Among 10 crystals that contain tin, one with a maximum zone-centre phonon frequency without LO shift of 613.8 cm⁻¹, to within 10.0 cm⁻¹, is sought. Each candidate is calculated in turn with PBE+D3(BJ) in VASP. The table lists the volume per atom of each candidate from earlier calculations.

| candidate | volume per atom (Å³) |
|---|---|
| SnPbP2 (R3m) | 30.5 |
| ZnSnO2 (Imma) | 16.8 |
| ZnSnN2 (R3m) | 13.7 |
| CdSnS2 (R3m) | 26.9 |
| SnPI (P3m1) | 28.0 |
| SnPbSb2 (R3m) | 40.1 |
| ZrSnCl8 (P2) | 27.5 |
| SnPbAs2 (R3m) | 33.7 |
| TiSnS4 (P-3m1) | 20.4 |
| ZnSn3O4 (Amm2) | 17.4 |

Earlier data on crystals that contain tin show that the maximum zone-centre phonon frequency without LO shift is mostly lower where the volume per atom is larger. This holds for crystals that contain tin and directs the search.

ZnSn3O4 comes first and gives a maximum zone-centre phonon frequency without LO shift of 497.6 cm⁻¹. With the value too low, the next candidate is ZnSnN2, with a smaller volume per atom (13.7 Å³). It yields 616.9 cm⁻¹. This is the crystal sought. The search took two runs.